**Target band gap within crystals of 5 elements: candidate search**

The band gap is calculated with r2SCAN in GPAW for one candidate at a time, until one of 12 crystals of 5 elements gives 3.26 eV within 0.20 eV. The table below lists the formation energy of every candidate, as obtained in earlier calculations.

\begin{tabular}{lrr}
\hline
candidate & structure & formation energy (eV/atom) \\
\hline
Ag2HgGeTe3Se & Ama2 & -0.155 \\
HfTiTaNbN4 & P2/m & -1.485 \\
Cs2SnPbBr2Cl4 & I4/mmm & -1.645 \\
CsRbNaYCl6 & F-43m & -2.457 \\
Ta2NbVC2N2 & P3m1 & -0.781 \\
ZnBe5Cd3Hg3S12 & P31m & -0.736 \\
Mg2Cd2Te2SeS & Pmm2 & -0.963 \\
BaScNbPbO6 & R3 & -2.967 \\
ZnAlCdAgS4 & I-4 & -0.918 \\
BaLaTiFeO6 & F-43m & -3.014 \\
BaSrZrHfO6 & P4/mmm & -3.600 \\
AlGa3In2Sb2As4 & C2 & -0.345 \\
\hline
\end{tabular}

The choice is guided by a trend seen in earlier results for crystals of 5 elements: as the formation energy rises, the band gap mostly falls.

A band gap of 1.64 eV is obtained for Mg2Cd2Te2SeS, the first candidate. Since the value is too low, Cs2SnPbBr2Cl4 is calculated next for its lower formation energy of −1.645 eV/atom. The result is 1.30 eV. Contrary to the rule of thumb, Cs2SnPbBr2Cl4 lies further from the target, which shows that the formation energy alone does not decide. The search goes on. Since the value is too low, BaScNbPbO6 is calculated next for its lower formation energy of −2.967 eV/atom. The result is 3.25 eV. The search among the crystals ends here, since this one fulfils the condition.